# Which of the crystals that contain phosphorus has the desired band gap?

We search among 10 crystals that contain phosphorus for one whose band gap equals 0.617 eV to within 0.050 eV. Each candidate is calculated in turn, using PBE+D3 in CP2K. Before these calculations, the crystal structures had been relaxed with a different method, namely r2SCAN. We already have the mean atomic mass for all candidates, and it is listed below.

```
candidate          mean atomic mass (u)
Cd3BiAs2P (P-6m2)                103.86
AlB3P2N2 (Cm)                     18.67
GaP (wurtzite)                    50.35
Zn3BiAs2P (P-6m2)                 83.71
GaIn3P4 (Cm)                      67.26
Zn2Ge2AsP3 (C2)                   55.48
Ga5Sb4P (P4/mmm)                  86.66
BaCaMg4P4 (P2/m)                  39.85
Mg3BiAs2P (P-6m2)                 66.10
Cu3BiAs2P (P-6m2)                 82.92
```

In earlier results for crystals that contain phosphorus, a higher mean atomic mass has mostly been accompanied by a smaller band gap. We use this trend to decide which of the candidates to examine. The first candidate is Zn2Ge2AsP3, and its band gap comes out as 1.039 eV. Being above the target, the result points toward a higher mean atomic mass, so we calculate GaIn3P4 (67.26 u) and find 0.641 eV. This crystal is therefore the one the search was looking for.